# The density of Ge2As2O (Cmc2_1) as we varied the share of Ge replaced by Ti

What we set out to find was the share of Ge replaced by Ti that brought the density of Ge2As2O (Cmc2_1) to 3.87 g/cm³ within 0.04 g/cm³, using PBE calculations in VASP. Only the settings 0, 25, 50, 75 and 100 % are admissible for the calculations.

We opened with a run at 50 %. It returned 4.31 g/cm³.

The value was above the target, but a single point did not show the direction, so we tried 100 % next and got 3.71 g/cm³.

From the last two runs, a linear estimate gave about 87 %. We could not run exactly there, so we took 75 % and got 3.88 g/cm³.

That landed within the tolerance, which ended the search.